The strain along [111] under uniaxial stress is sought at which BaSrTi2O6 (Fm-3m) has a density of 5.693 g/cm³ within 0.009 g/cm³. Each run is a PBEsol calculation in the unnamed plane-wave code. Calculations are available only at -3, -1.5, 0, +1.5 and +3 %.

The first run, at +1.5 %, gives 5.644 g/cm³. Because stretching a crystal usually lowers its density, a value that is too low calls for a move to -1.5 %. That setting gives 5.736 g/cm³. A linear estimate from the last two runs puts the target near -0.1 %. The closest setting available is 0 %, which gives 5.690 g/cm³. The target 5.693 g/cm³ is met within the tolerance, which ends the search after three runs.